The question addressed here is which strain along [0001] under uniaxial stress gives Zr3Si3N8 (R3) an effective hole mass of 1.86 mₑ, to within 0.01 mₑ. Runs are carried out with PBE in VASP. Only the settings -1, -0.5, 0, +0.5 and +1 % are available for these runs.

At 0 %, the starting point, the result is 1.96 mₑ. The value is too high. With only one point there is no indication of direction, so a second run follows at +0.5 %, giving 2.00 mₑ. The last two points, joined by a straight line, meet the target at around -1.25 %. Taking the nearest available setting, -1 %, the result is 1.86 mₑ. That lies within tolerance of the target of 1.86 mₑ, and the search stops after three runs.